Search among crystals that contain aluminium for a crystal with the wanted minimum direct gap

Among 12 crystals that contain aluminium, we look for one whose minimum direct gap equals 2.888 eV, within 0.100 eV, calculating one candidate after another with PBEsol in GPAW. From earlier calculations, the volume per atom of every candidate is already known:

```
candidate     structure  volume per atom (Å³)
GaAl3As4           Pmm2                22.985
Al2In3SbAs4          Cm                27.065
LuScAl2Se6       P2_1/c                22.651
RbAlH4            I-4m2                16.352
ScAlCdTe2S2          C2                28.558
AlN           NiAs type                 8.514
Al2GaIn2As5        Imm2                24.854
Al6As5P              Cm                22.530
AlGaInAs3          P3m1                24.616
CsRbAl2BrCl5       Imm2                28.220
LaScAl2O6         Fm-3m                10.199
LiAlTe2             R3m                29.283
```

The search draws on earlier results for crystals that contain aluminium, which show that a larger volume per atom mostly comes with a smaller minimum direct gap.

1. We start with LiAlTe2, which gives 0.333 eV.
2. To bring the result up toward the target, we choose a smaller volume per atom: Al6As5P with 22.530 Å³, giving 1.567 eV.
3. A linear estimate from the last two results points to a volume per atom near 15.301 Å³. The closest remaining candidate is RbAlH4, at 16.352 Å³, and it yields 3.988 eV.

The search ends here without a match. The results so far and the search rule place the wanted crystal at volume per atom between 16.352 Å³ and 22.530 Å³, but none of the untried candidates falls in that range. The closest result is that of RbAlH4, at 3.988 eV.